At what strain along [100] under uniaxial stress is the uniaxial stress of GeO2 (rutile) equal to 1.8 GPa, within 0.4 GPa? PBEsol calculations in VASP 6.6.1 give the answer. Calculations can be done at -2, -1, +1 and +2 % and at no other setting.

Starting at +2 % gives 3.6 GPa. So far the result is too high. Because more stretching needs more tensile stress, the search moves to +1 %, which gives 1.8 GPa. The result lies within the tolerance, so no further run is needed.